# Solution: choosing one of the crystals that contain cadmium by its lattice thermal conductivity at 300 K

The task is to pick from 12 crystals that contain cadmium one whose lattice thermal conductivity at 300 K is 5.00 W/(m K), to within 0.40 W/(m K). I run r2SCAN calculations in the unnamed plane-wave code for one candidate after another. I use the known mean atomic mass of the candidates, given in the following table.

| candidate | structure | mean atomic mass (u) |
|---|---|---|
| ZnCdO2 | P3m1 | 52 |
| ZnCd4Te3Se2 | R3m | 106 |
| GaInCdO4 | Imma | 52 |
| ZnCdTeSe | Pmm2 | 96 |
| Cd3Se2S | P3m1 | 88 |
| GaIn3Cd2O8 | R-3m | 55 |
| Mg2Cd3Te5 | R3m | 102 |
| Cd3HgTe4 | P3m1 | 131 |
| MgCdSe2 | I-42d | 74 |
| Cd2HgSe3 | P3m1 | 110 |
| Cd5Te2Se3 | R3m | 105 |
| Mg5CdS6 | C2/m | 36 |

Among crystals that contain cadmium, a higher mean atomic mass has mostly gone with a lower lattice thermal conductivity at 300 K in earlier results, and this guides my choice. First I calculate GaIn3Cd2O8: 12.72 W/(m K). Too high. I move to a higher mean atomic mass and choose Cd2HgSe3 (110 u), which gives 1.60 W/(m K). The straight line through the last two results crosses the target at a mean atomic mass of about 93 u. I therefore calculate ZnCdTeSe (96 u), which gives 5.95 W/(m K). Linear estimate: a mean atomic mass of about 99 u. Among the remaining crystals Mg2Cd3Te5 is closest, with 102 u, and I find 5.28 W/(m K). This is the crystal I was looking for, found after four runs.